Searching among crystals that contain arsenic for a target shear modulus

Among 13 crystals that contain arsenic, the aim is to find one with a shear modulus of 87.3 GPa, within 3.0 GPa, calculating one candidate at a time with PET-OMat-S in UPET. For each candidate, the volume per atom is already known from earlier calculations and is given in the following table.

| candidate | structure | volume per atom (Å³) |
|---|---|---|
| TaNb5As3P3 | Cm | 16.97 |
| Ag2As2Te2SeS3 | Cm | 28.24 |
| Al4Ga4AsN7 | Cm | 12.39 |
| Fe3NiSb7As | Pm | 20.09 |
| In3AsP2 | P4mm | 23.00 |
| AlGa2In5As2N6 | Imm2 | 17.01 |
| Al6Sb2As3P | C2 | 25.14 |
| Na3As | P6_3/mmc | 25.50 |
| Ge2SnAs | Pmm2 | 22.06 |
| In6Sb5As | P-4m2 | 35.32 |
| AlTlAsP | Pmm2 | 25.72 |
| In4SbAs3 | Pc | 31.32 |
| GaAs | wurtzite | 23.81 |

Earlier results for crystals that contain arsenic show that those with a larger volume per atom mostly have a lower shear modulus. This guides the choice among the candidates. For Ge2SnAs, the first candidate, the shear modulus comes out as 26.6 GPa. To bring the value up, the next candidate is Al4Ga4AsN7, whose volume per atom is smaller at 12.39 Å³. The result is 86.3 GPa. Since the result is close enough to the target of 87.3 GPa, this is the crystal sought, found after two runs.